### The ionisation energy of films that contain niobium: a search for a target value

We seek, among 13 films that contain niobium, a crystal with an ionisation energy of 6.794 eV. A deviation of 0.100 eV is accepted. Each candidate is calculated separately with PBE, using VASP 6.6.1. For each candidate, the band gap has already been calculated. We collect these values here.

| candidate | crystal structure | film | band gap (eV) |
|---|---|---|---|
| TaNbSe3(010) | P2_1/m | 5.2 Å | 0.392 |
| NbBiO4(010) | P2/c | 17.2 Å | 2.414 |
| MgNb2O6(100) | P-42_1m | 7.1 Å | 2.905 |
| Li2TaNbO6(11-20) | R-3 | 7.8 Å | 2.733 |
| NbGaC2(10-10) | P6_3mc | 5.9 Å | 0.232 |
| Li2NbSbO6(11-20) | R-3 | 5.2 Å | 2.447 |
| Nb3N5(001) | Cmcm | 10.3 Å | 0.910 |
| Nb2O5(010) | Pmmn | 19.5 Å | 1.290 |
| LaNbO4(001) | I4_1/a | 14.7 Å | 3.929 |
| NbBO4(110) | I4_1/amd | 6.7 Å | 2.723 |
| LiNbO3(10-11) | R-3 | 13.0 Å | 3.679 |
| NbAlO4(001) | C2/m | 18.7 Å | 3.215 |
| NbVO5(010) | Cm | 3.7 Å | 2.211 |

For films that contain niobium, earlier results indicate that the band gap and the ionisation energy tend to rise together. This informs which candidate to try. We begin with Li2TaNbO6(11-20). The result is 6.913 eV. Too high. We move to a smaller band gap and select NbBO4(110), with 2.723 eV. There the value is 7.847 eV. The rule of thumb fails for NbBO4(110). Its result lies further from the target. So the band gap is only a partial guide, and the search continues. Since the result exceeds the target, I choose Nb2O5(010), with a smaller band gap of 1.290 eV. It yields 5.834 eV. The last two results define a straight line. It reaches the target at a band gap of about 1.973 eV. Among those left, NbVO5(010) is closest, at 2.211 eV, and gives 6.869 eV. With this result the target is met. The search ends here.